How we set the static permittivity of Y2O3 (P-3m1) by changing the biaxial strain in the (0001) plane

We wanted to find the biaxial strain in the (0001) plane at which Y2O3 (P-3m1) had a static permittivity of 21.9, give or take 0.1. For that we ran PBEsol in the unnamed plane-wave code. Only the settings 0, +0.8, +1.6 and +2.4 % are admissible for the calculations.

We opened with a run at 0 %. It returned 19.5.

That first run, at the outermost setting, gave a value that was too low. Nothing lay past it, so we went the other way to +1.6 %, and the result was 21.0.

From the last two runs, a linear estimate gave about +2.56 %. We could not run exactly there, so we took +2.4 % and got 21.9.

This was close enough to 21.9, so no further runs were needed.